Tuning the mean nearest-neighbour distance of VSn2S6 (single layer) by biaxial strain in its plane

For VSn2S6 (single layer), we look for the biaxial strain in its plane that gives a mean nearest-neighbour distance of 2.478 Å within 0.001 Å. The mean nearest-neighbour distance is calculated with PET-OMat-S, using UPET 0.3.1. Runs can be done at -1, 0, +1 and +2 %, and at no other setting.

At 0 %, the first run gives 2.485 Å.

At this point the result is too high. It is known that stretching a crystal usually moves its atoms apart. Applying this, the next setting is -1 %, and the run gives 2.478 Å.

This is within the tolerance, so the search ends.